Finding the pressure that gives Ge2Pb5C3 (R3m) a chosen lattice parameter a

Using VASP 6.6.1 with PBE, runs at several values of the pressure are made until the lattice parameter a of Ge2Pb5C3 (R3m) is within 0.005 Å of 3.685 Å. Runs are available only at the following settings: 0, 1, 2 and 3 GPa.

The first run, at 0 GPa, gives 3.774 Å. The value so far is too high. Since pressure usually shortens the lattice parameters, the next setting to try is 2 GPa, and it gives 3.706 Å. A straight line through the last two runs reaches the target at about 2.6 GPa. The nearest available setting is 3 GPa, which gives 3.682 Å. That is within the tolerance, so the search ends here.

All runs from this section are collected below, in the order in which they were made.

```
pressure (GPa)  a (Å)
0               3.774
2               3.706
3               3.682
```